The question here is which of 8 crystals of space group Fm-3m that contain oxygen has a lattice parameter a of 8.065 Å, within 0.020 Å. The lattice parameter a is calculated one candidate at a time with rSCAN in VASP.

Before the search starts, the mean atomic mass of each candidate is known. The values are given below.

```
candidate  mean atomic mass (u)
Rb2NbVO6                   41.1
NaLaHf2O6                  61.5
Ba2TiSnO6                  53.7
BaSrTa2O6                  68.3
Ba2NaBrO6                  47.4
Li2NbVO6                   25.4
NaLaZr2O6                  44.0
NaLaTi2O6                  35.4
```

Among crystals of space group Fm-3m that contain oxygen, a higher mean atomic mass has mostly been found together with a larger lattice parameter a in earlier results, so this helped decide which candidate to try next.

The first calculation is for NaLaZr2O6 and gives 8.229 Å. Since the result is above the target, a crystal with a lower mean atomic mass is chosen next. This is NaLaTi2O6, whose mean atomic mass is 35.4 u, and it gives 7.753 Å. The last two results give a straight line. The target lies at a mean atomic mass of about 41.0 u. Of the candidates left, Rb2NbVO6 is closest (41.1 u). It gives 7.921 Å. Taking the results so far together with the rule that guided the search, the crystal we were looking for should have a mean atomic mass between 41.1 u and 44.0 u. None of the remaining candidates falls in that range, so the search ends here without a match. The closest result was that of Rb2NbVO6, at 7.921 Å.